## Tuning the minimum direct gap of InAlN2 (R-3m): a search over biaxial strain in the (0001) plane

To find the biaxial strain in the (0001) plane giving InAlN2 (R-3m) a minimum direct gap of 2.01 eV (tolerance 0.02 eV), a series of PBEsol calculations was carried out in Quantum ESPRESSO 7.5. Runs can be carried out at -1, 0, +1 and +2 %, and nowhere in between.

The first run, at 0 %, gives 2.28 eV.

Too high, but with only one point the direction is unclear. A second run at +2 % gives 2.00 eV. This lies within the tolerance, so the search ends here.